Which of 12 crystals that contain tungsten reaches a density of states near the Fermi level of 0.56 states/eV per atom, within 0.02 states/eV per atom? Each candidate is calculated in turn with PBE in Quantum ESPRESSO 7.5.

Earlier calculations supply the mean nearest-neighbour distance of the candidates, which the table below collects.

| candidate | structure | mean nearest-neighbour distance (Å) |
|---|---|---|
| AlW3 | Immm | 2.689 |
| WMo | R3 | 2.603 |
| TaWMo2 | Heusler | 2.769 |
| TaW2CN2 | P3m1 | 2.192 |
| WC | NiAs type | 2.215 |
| Ti2Cu3IrW2 | I4mm | 2.611 |
| TiW4CN4 | P3m1 | 2.176 |
| WSiGe | Cmcm | 2.651 |
| TiAgRuW | P4mm | 2.691 |
| AgRu2W | Heusler | 2.702 |
| Ta5W3 | P2/m | 2.772 |
| WSi | WC type | 2.527 |

Among crystals that contain tungsten, a larger mean nearest-neighbour distance has mostly come with a higher density of states near the Fermi level in earlier results, which guides the selection.

1. For AgRu2W, the first candidate, the density of states near the Fermi level comes out as 0.97 states/eV per atom.
2. Since the result is too high, WC is taken next, with its smaller mean nearest-neighbour distance of 2.215 Å. It gives 0.29 states/eV per atom.
3. This result is too low, so a crystal with a larger mean nearest-neighbour distance is taken next: WSi, with a mean nearest-neighbour distance of 2.527 Å. It gives 0.33 states/eV per atom.
4. The result is too low, which points to a larger mean nearest-neighbour distance. The next candidate is therefore TiAgRuW, with a mean nearest-neighbour distance of 2.691 Å, and it gives 0.57 states/eV per atom.

This crystal matches the target, and the search ends here.